# Finding the pressure that gives TiSi (Pnma) a set lattice parameter c

Find, with LDA in CP2K, the pressure that gives TiSi (Pnma) a lattice parameter c of 4.904 Å within 0.003 Å. Only the settings 0, 2.5, 5 and 7.5 GPa are available for runs.

A first run at 0 GPa yields 4.925 Å. The value is too high. Since pressure usually shortens the lattice parameters, the next setting is 5 GPa, which gives 4.882 Å. Drawing a straight line through the last two results gives roughly 2.4 GPa. The closest setting, 2.5 GPa, yields 4.903 Å. This lies within the tolerance. Done after three runs.